At which biaxial strain in the (110) plane does the density of Na3CuO3 (P4_2/mnm) hit 3.05 g/cm³, within 0.01 g/cm³? We find out by running SevenNet-0 calculations in SevenNet 0.13.0. Keep in mind that the calculations can only be done at -1.5, -0.75, 0, +0.75 and +1.5 %.

First up is −1.5 %, giving 3.19 g/cm³. So far the result is too high. We know that stretching a crystal usually lowers its density, so that points to −0.75 % as the next setting. It gives 3.15 g/cm³. Right direction, not enough distance. The next run is further on, at +0.75 %, and gives 3.09 g/cm³. A linear estimate from the last two points puts the target near +1.75 %, so we run the closest setting, +1.5 %, and get 3.05 g/cm³. The search ends here, since this is within the tolerance. Total: four runs.